Target for this search: a density of 4.786 g/cm³, within 0.100 g/cm³, among 12 crystals that contain magnesium. The candidates are calculated one by one with r2SCAN in VASP 6.6.1.

For all candidates, the mean atomic mass is available in advance. The values are as follows.

```
candidate       structure  mean atomic mass (u)
MgTe2            P6_3/mmc                 93.17
MgCd4HgS6              Cm                 72.24
Li2MgPb          P6_3/mmc                 61.35
MgAg2SnTe4           Aem2                108.64
MgCr2O4          I4_1/amd                 27.47
Na2MgC2O6             R-3                 17.30
BaMg2P2             P-3m1                 49.58
Mg4PBr5             P-62m                 52.77
MgZn3O4              Cmmm                 35.56
Mg5Cd               P-62m                 38.99
Mg2Hg2GePb3As8         C2                108.96
Mg3Zn3Al4N8            C2                 27.17
```

Earlier results for crystals that contain magnesium show that those with a higher mean atomic mass mostly have a higher density. This trend guides the choice of candidates here.

The search began with MgAg2SnTe4. Its density came out as 5.366 g/cm³. The result exceeds the target. The next candidate is therefore MgTe2, whose mean atomic mass is lower at 93.17 u. Its result was 4.695 g/cm³. This identifies the crystal in question, and no further candidates were examined.